Sought is the pressure at which La4N2O3 (P-6m2) has a density of 6.61 g/cm³ (within 0.01 g/cm³). Calculations with PBE in VASP are used for this. The runs are restricted to 0, 1.5, 3 and 4.5 GPa.

The search is started at 0 GPa, where 6.36 g/cm³ results. Because pressure raises the density, a value that is too low indicates on which side the next setting should lie. The setting 3 GPa was taken and yielded 6.54 g/cm³. From a straight line through the last two results, the target is expected near 4.2 GPa. The run is made at 4.5 GPa and gives 6.62 g/cm³. The result lies close enough to the target, and no further runs are needed. In total, three runs were made.